# Looking through films with (100) faces that contain oxygen for a wanted work function

Which of 12 films with (100) faces that contain oxygen has a work function of 5.68 eV, within 0.10 eV? The work function is calculated with PBE in the unnamed code, one candidate at a time.

Earlier calculations already give the mean nearest-neighbour distance of every candidate. Listed below.

| candidate | crystal structure | film | mean nearest-neighbour distance (Å) |
|---|---|---|---|
| TiRuO4(100) | P-42_1m | 4.7 Å | 1.8372 |
| VO2(100) | – | 9 Å, O at the surface | 1.8380 |
| CdCoCu4O6(100) | – | 8 Å, Cd at the surface | 1.9255 |
| Ti4O5(100) | I4/m | 6.6 Å | 1.9808 |
| TiVO4(100) | I-4m2 | 5.7 Å | 1.8456 |
| Ba4Sr8As6O3(100) | – | 7 Å, Ba at the surface | 2.7631 |
| TiWO4(100) | P-42_1m | 9.6 Å | 1.8987 |
| VTeO(100) | Cmmm | 6.4 Å | 2.0668 |
| ZrTi2O(100) | Cmmm | 4.7 Å | 2.1479 |
| BaSrCuO3(100) | Pmmn | 3.7 Å | 2.1195 |
| RuWO4(100) | Cmmm | 6.8 Å | 1.8989 |
| Sr2NiWO6(100) | I4/m | 8.4 Å | 1.9924 |

Guide for the search: among films with (100) faces that contain oxygen, the mean nearest-neighbour distance and the work function have mostly moved in opposite directions in earlier results, a larger mean nearest-neighbour distance going with a smaller work function.

For TiRuO4(100), taken first, the calculated work function is 6.17 eV.

Since the last result is too high, tried CdCoCu4O6(100) (a larger mean nearest-neighbour distance, 1.9255 Å) and got 4.64 eV.

The last two results, joined by a straight line, meet the target at a mean nearest-neighbour distance of about 1.8655 Å. Of the remaining crystals, TiVO4(100) (1.8456 Å) is closest. It gives 4.71 eV.

Since the last result is too low, tried VO2(100) (a smaller mean nearest-neighbour distance, 1.8380 Å) and got 5.74 eV.

This crystal meets the target of 5.68 eV. Search ended after four runs.